Picking a crystal with a set maximum gap near the Fermi level from point defects in crystals that contain silicon

Which of these 11 point defects in crystals that contain silicon has a maximum gap near the Fermi level of 1.716 eV, give or take 0.060 eV? One candidate at a time, r2SCAN calculations in GPAW answer that.

The table below lists the distance to the site's neighbours of each candidate, as known from earlier calculations.

```
candidate   crystal structure                      defect  mean distance to neighbours (Å)
Zr3Si3N8                   R3  Ge-doped, cell of 28 atoms                             2.39
SiGe7                    P3m1  Al-doped, cell of 32 atoms                             2.45
SiSn              zinc blende  Ga-doped, cell of 32 atoms                             2.45
Si6GeC5                  P31m  Sn-doped, cell of 36 atoms                             2.18
Si2GeSnO8                  Pm                     6.25% F                             2.04
Si2GeC                  I-42d  As-doped, cell of 32 atoms                             2.40
Si7Ge                      Pm  Ga-doped, cell of 32 atoms                             2.40
Si2GeN4                  Imma   S-doped, cell of 28 atoms                             2.22
Ru4Si3Ge                   R3  Ga-doped, cell of 32 atoms                             2.74
Be2SiGeAs4                I-4   S-doped, cell of 32 atoms                             2.31
SiGe3O8                  P2/m                    12.5% Cl                             2.56
```

To pick the next candidate, it helps that earlier results for point defects in crystals that contain silicon show the maximum gap near the Fermi level mostly falling as the distance to the site's neighbours rises: a larger distance to the site's neighbours tends to mean a smaller maximum gap near the Fermi level.

The first candidate is SiGe3O8 with 12.5% Cl, and its maximum gap near the Fermi level comes out as 0.500 eV.

That is too low, so a crystal with a smaller distance to the site's neighbours comes next: S-doped Si2GeN4, whose distance to the site's neighbours is 2.22 Å. It gives 1.518 eV.

A straight line through the last two results puts the target at a distance to the site's neighbours of about 2.15 Å. Of those left, Sn-doped Si6GeC5 comes nearest (2.18 Å), and it gives 1.756 eV.

It falls within the tolerance, so the crystal has been found.